Problem: at which biaxial strain in the (010) plane does the band gap of La5YO9 (Cm) reach 3.700 eV, to within 0.007 eV? We answer this with PBEsol calculations in Quantum ESPRESSO 7.5. Keep in mind that calculations are available only at -3.6, -2.4, -1.2 and 0 %, so the answer has to be one of these settings.

The calculation at 0 % comes out at 3.774 eV. Result of the first run, at an extreme setting: too high. Settings on one side are therefore excluded, and -2.4 % is run next. It gives 3.699 eV. The result lies within the tolerance, and we are done.